### Adjustment of pressure to a target volume per atom in Sn (hcp)

For Sn (hcp), the pressure is sought at which the volume per atom equals 25.751 Å³ within a tolerance of 0.100 Å³. The calculations use SevenNet-0 in SevenNet. At settings other than 0, 1.5, 3 and 4.5 GPa, no runs could be done.

The search begins at 0 GPa, where the result is 27.969 Å³.

The current result is too high, and pressure lowers the volume per atom. This fixes the side on which the next setting is chosen. At 3 GPa the calculation gives 26.386 Å³.

A straight line through the last two runs reaches the target at about 4.2 GPa. The nearest available setting is 4.5 GPa, which gives 25.719 Å³.

The result therefore agrees with the target of 25.751 Å³ within the tolerance, and no further run is needed.

The runs described above are listed below in the order in which they were carried out.

| pressure (GPa) | volume per atom (Å³) |
|---|---|
| 0 | 27.969 |
| 3 | 26.386 |
| 4.5 | 25.719 |